**Strain along [111] under uniaxial stress needed for a given density in HfN (rock salt)**

The question here is at which strain along [111] under uniaxial stress the density of HfN (rock salt) reaches 13.885 g/cm³, within 0.010 g/cm³. It is answered with WC calculations in Quantum ESPRESSO. For this question the available runs cover -1.2, 0, +1.2 and +2.4 % only.

The first run, at 0 %, gives 13.946 g/cm³.

The value so far is too high, and since stretching a crystal usually lowers its density, the next setting to try is +1.2 %, which gives 13.882 g/cm³. With this the result falls inside the tolerance, so no further runs are needed.